Target: an elastic constant C11 of 393.1 GPa, within 10.0 GPa, among 14 crystals that contain scandium. Candidates were calculated one by one with PET-OMAD-S in UPET 0.3.1. For each candidate, the formation energy from earlier calculations is as follows:

```
candidate,formation energy (eV/atom)
ScInN2 (P-3m1),-0.9548
YSc2Ga2N5 (R3m),-1.2201
ScAlAg2 (Heusler),-0.3620
ScIn2N3 (P-3m1),-0.5747
YSc2InN4 (R3m),-1.4423
Sc2ZnCuSi4 (P-4m2),-0.4761
Y2Sc2BN5 (I4/mmm),-1.2983
Sc3C2Cl (P-3m1),-1.0721
Sc3C2I (P-3m1),-0.7883
Sc3Si2Cl (P-3m1),-0.9055
Sc3Ge2Cl (P-3m1),-1.0126
ScTaInC (P6_3mc),-0.6159
Sc5InN6 (P-3m1),-1.7098
ScPt3 (Cu3Au type),-1.0544
```

Earlier results for crystals that contain scandium suggest that the elastic constant C11 is mostly lower where the formation energy is higher, and the search uses this as a guide. The first candidate is ScIn2N3, with an elastic constant C11 of 334.3 GPa. Too low. A lower formation energy should help, so Sc3C2I (-0.7883 eV/atom) comes next, giving 219.6 GPa. With Sc3C2I the result drifted away from the target, against expectation from the formation energy. So the formation energy is not all that counts, and we went on. Since the value falls short, we chose YSc2InN4, with a lower formation energy of -1.4423 eV/atom, and obtained 353.0 GPa. A straight line through the last two results puts the target at a formation energy of about -1.6389 eV/atom. Of those left, Sc5InN6 comes nearest (-1.7098 eV/atom), and it gives 397.9 GPa. This meets the target of 393.1 GPa, so it is the crystal in question.